Screening crystals that contain chlorine by bulk modulus

The search is for a crystal among 13 crystals that contain chlorine whose bulk modulus is 19.41 GPa, within 3.00 GPa. Candidates are calculated one at a time with AM05 in SIESTA. From earlier calculations, the mean nearest-neighbour distances of the candidates are as follows.

| candidate | mean nearest-neighbour distance (Å) |
|---|---|
| CsCl (CsCl type) | 3.58 |
| NaCaLaCl6 (P312) | 2.76 |
| CaClF (P4/nmm) | 2.55 |
| PbClF (P4/nmm) | 2.73 |
| LiBiCl6 (R-3) | 2.56 |
| BaClF (P4/nmm) | 2.84 |
| MgZr2N3Cl (P4/mmm) | 2.22 |
| K4ICl3 (Pm-3m) | 3.31 |
| KCl (rock salt) | 3.18 |
| K4I3Cl (Pm-3m) | 3.50 |
| MgZr2As3Cl (P4/mmm) | 2.64 |
| K2ICl (P4/mmm) | 3.41 |
| SnClF (P4/nmm) | 2.67 |

Earlier results for crystals that contain chlorine show that those with a larger mean nearest-neighbour distance mostly have a lower bulk modulus. This relation guides the choice among the candidates. The search starts with MgZr2N3Cl, which gives 163.58 GPa. Since the value is too high, CsCl is chosen next for its larger mean nearest-neighbour distance of 3.58 Å. It yields 17.11 GPa. This crystal is therefore the one sought, and the search ends.